At what pressure does the mean nearest-neighbour distance of La2ScAlO6 (P4/mmm) reach 2.059 Å, within 0.001 Å? Calculations with r2SCAN in VASP 6.6.1 are used to answer this. Runs can be performed only at 0, 2.5, 5 and 7.5 GPa.

At 0 GPa, the starting point, the result is 2.075 Å. Given that pressure usually brings the atoms closer together, a value that is too high points towards 5 GPa. The run at that setting gives 2.059 Å. That result lies within the tolerance, and the search is complete.